**Search over biaxial strain in the (0001) plane for a prescribed in-plane stress in MgSiO3 (R3c)**

Calculations with rigid-ion Morse in LAMMPS 22 Jul 2025 were used to find the biaxial strain in the (0001) plane that brings the in-plane stress of MgSiO3 (R3c) to -6.6 GPa within 1.0 GPa. Calculations are available only at -2.4, -1.2, +1.2 and +2.4 %.

A first run was made at +2.4 %. It gives 11.7 GPa. The result is too high. The side of the next step is fixed by the fact that more stretching needs more tensile stress, and the run at -1.2 % gave -6.8 GPa. The deviation from the target of -6.6 GPa is within the tolerance, and the search ends after two runs.